Finding a crystal with a chosen longitudinal speed of sound among crystals of space group I-4m2 that contain sulfur

I searched 15 crystals of space group I-4m2 that contain sulfur for a longitudinal speed of sound of 5.25 km/s, allowing 0.10 km/s either way, calculating one candidate at a time with PBEsol in VASP.

Each candidate's mean nearest-neighbour distance is known from earlier calculations and is given in the following table.

```
candidate	mean nearest-neighbour distance (Å)
Ga2CuAsS2	2.321
CdHg2S3	2.538
Hg3Te2S	2.704
Hg3TeS2	2.609
Cd3Se2S	2.586
In2CuAsS2	2.430
Mg3SeS2	2.472
Zn3Te2S	2.496
Mg2Cd3TeS4	2.515
Zn2BeSeS2	2.252
Cd3Te2S	2.685
Zn2Cd3TeS4	2.452
HfTiSi2S8	2.192
Ga2CuPS2	2.298
Be5SeS4	2.113
```

The choice of candidates follows earlier results for crystals of space group I-4m2 that contain sulfur: there, those whose mean nearest-neighbour distance is larger mostly have a longitudinal speed of sound that is lower.

1. First I calculated Cd3Te2S and got 3.45 km/s.
2. The result was below the target, so the next run was Zn2Cd3TeS4, with its smaller mean nearest-neighbour distance of 2.452 Å. It gave 4.17 km/s.
3. That is too low, so I moved to a crystal with a smaller mean nearest-neighbour distance: Ga2CuAsS2, at 2.321 Å. It gave 5.20 km/s.

That matches the target of 5.25 km/s within the tolerance, which makes this crystal the one sought. The search took three runs.